### Finding the strain along the line at right angles to a shortest lattice vector under uniaxial stress at which ZrHfBr2N2 (single layer) reaches a wanted electron affinity

At which strain along the line at right angles to a shortest lattice vector under uniaxial stress does the electron affinity of ZrHfBr2N2 (single layer) reach 4.46 eV, within 0.01 eV? We answer this with PBEsol calculations in VASP 6.6.1. Runs can be performed at 0, +1.5, +3 and +6 %, but not at any intermediate setting.

A first run at 0 % gives 4.43 eV.

Our first choice was an extreme setting, and its result was too low. All remaining candidates therefore lie on one side, and +3 % comes next, with a result of 4.50 eV.

A straight line through the last two runs reaches the target at about +1.3 %. The nearest available setting, +1.5 %, gives 4.46 eV.

The result falls within the tolerance, and no further runs are needed.

All the runs described above appear in the following table, in the order in which they were made.

| strain (%) | electron affinity (eV) |
|---|---|
| 0 | 4.43 |
| 3 | 4.50 |
| 1.5 | 4.46 |